Matching a set band gap: survey of crystals that contain lead

Which of 8 crystals that contain lead has a band gap of 0.4 eV, within 0.1 eV? Candidates are calculated one by one, using LDA+U in Quantum ESPRESSO 7.5. Before these calculations, all structures had been relaxed using PBEsol. The candidates and their known mean atomic masses are listed below.

```
candidate,mean atomic mass (u)
PbTiO3 (R3m),61
Sr2HfPbO6 (P4/mmm),66
CaZrTiPbO6 (Amm2),48
ZrTiPb2O6 (P4/mmm),65
CaZrTiPbO6 (Aem2),48
TiSnPb2O6 (P4mm),68
CaZrTiPbO6 (Pm),48
BaSrPb2O6 (Imm2),74
```

For crystals that contain lead, previous results indicate that the band gap is mostly smaller where the mean atomic mass is higher. The choice of the next candidate follows this trend.

The first candidate is CaZrTiPbO6 (Aem2), with a band gap of 2.7 eV.

Since the value is too high, the search moves to a higher mean atomic mass and takes BaSrPb2O6 (74 u), which yields 0.4 eV.

This crystal meets the requirement, and no further candidates need checking.